For ThAl2Au2 (P4/nmm), we search for the biaxial strain in the (110) plane that gives a mean nearest-neighbour distance of 2.684 Å within 0.002 Å, calculating each setting with PBEsol in the unnamed plane-wave code. Keep in mind that calculations are available only at -1.5, -0.75, 0, +0.75 and +1.5 %, so the answer has to be one of these settings.

The calculation at -0.75 % comes out at 2.669 Å. So far the result is too low. Recall that stretching a crystal usually moves its atoms apart. Following that, we try 0 % next and obtain 2.681 Å.

Not far enough yet. A run further along, at +0.75 %, yields 2.685 Å. That is within the tolerance, which ends the search after three runs. An interpolation between the calculated points puts the exact value of 2.684 Å at roughly +0.563 %.